The question was which of these 8 single layers reaches an electron affinity of 2.9 eV, give or take 0.1 eV. I worked through them one by one with revTPSS in VASP.

From earlier calculations, the band gap of each candidate is already known:

| candidate | band gap (eV) |
|---|---|
| WMoS4 | 1.82 |
| Ge2Bi2S5 | 0.71 |
| PbS | 1.74 |
| Pb2SeS | 1.50 |
| Ge2Bi2Te5 | 0.94 |
| Pb8Se5S3 | 1.47 |
| WMoSe4 | 1.57 |
| WMoTe4 | 1.21 |

Earlier results for single layers show that those with a larger band gap mostly have a smaller electron affinity, so I used that to guide my choice. The first crystal I calculated was Ge2Bi2Te5, which gave 4.1 eV. Too high. Next I took Pb2SeS, whose band gap is larger (1.50 eV), and got 2.9 eV. So this is the crystal I was looking for, and I stopped after two runs.